Which of the crystals of space group Cmcm that contain oxygen meets the Young's modulus requirement

We search 8 crystals of space group Cmcm that contain oxygen for a Young's modulus of 139 GPa within 4 GPa, running r2SCAN in VASP 6.6.1 on one candidate after another.

Earlier calculations give the formation energy of each candidate, as listed below.

| candidate | formation energy (eV/atom) |
|---|---|
| MgVO3 | -2.86 |
| CdSO4 | -1.56 |
| TiAl2O5 | -3.35 |
| VAlO4 | -2.88 |
| ScVO4 | -3.16 |
| VGaO4 | -2.36 |
| MgSO4 | -2.15 |
| VInO4 | -2.31 |

Earlier results for crystals of space group Cmcm that contain oxygen show that a higher formation energy mostly goes with a lower Young's modulus. This guides the choice of the next candidate.

The first candidate is TiAl2O5, with a Young's modulus of 271 GPa. To bring the value down, we pick a crystal with a higher formation energy, MgSO4 at -2.15 eV/atom. It gives 140 GPa. That value meets the target, which identifies this crystal and ends the search.